Dependence of the density of Li2TaNbO6 (R-3) on biaxial strain in the (0001) plane

At which biaxial strain in the (0001) plane does Li2TaNbO6 (R-3) attain a density of 5.66 g/cm³, to within 0.02 g/cm³? This was determined from MACE-MPA-0 calculations performed with MACE 0.3.16. Calculations are available only at the following settings: -2.4, -1.2, 0, +1.2 and +2.4 %.

The search started at 0 % with a result of 5.78 g/cm³. Because stretching a crystal usually lowers its density, a value that is too high indicates on which side the target lies. The next run was therefore made at +1.2 % and yielded 5.69 g/cm³. The last step went in the right direction but not far enough, so the next run was made further on, at +2.4 %. It gives 5.61 g/cm³. Between the neighbouring settings +1.2 % and +2.4 %, the computed values enclose the target of 5.66 g/cm³, yet both lie outside the tolerance. The best available result is therefore that of +1.2 %, 5.69 g/cm³. On linear interpolation, the target would be reached at approximately +1.7 %.